# The search for a given ionisation energy among films with (110) faces

Calculations with PBE+D3 in SIESTA 5.4.2 are used to find, among 8 films with (110) faces, a crystal with an ionisation energy of 5.876 eV, within 0.030 eV. The candidates are treated one at a time. Values of the band gap, obtained in earlier calculations, are available for all candidates and are given below.

| candidate | crystal structure | film | band gap (eV) |
|---|---|---|---|
| Zn5Se3O2(110) | – | 10 Å, O at the surface | 0.55 |
| H4BrN(110) | P-43m | 8.4 Å | 3.96 |
| ZnSe(110) | zinc blende | 8.0 Å | 2.07 |
| CdS(110) | zinc blende | 8.2 Å | 1.86 |
| Zn5Se3S2(110) | – | 10 Å, S at the surface | 1.95 |
| AlN(110) | zinc blende | 4.6 Å | 1.64 |
| CdO(110) | zinc blende | 7.3 Å | 0.76 |
| InSb(110) | zinc blende | 7.0 Å | 0.36 |

As earlier results for films with (110) faces show, those with a larger band gap mostly have a higher ionisation energy as well, and this relationship informs the order in which candidates are examined. For Zn5Se3S2(110), the first crystal considered, the ionisation energy comes out as 5.723 eV. To raise the result, a candidate with a larger band gap is selected, namely ZnSe(110) (2.07 eV). It yields 5.856 eV. This crystal is therefore the one that was sought, and the search ends after two runs.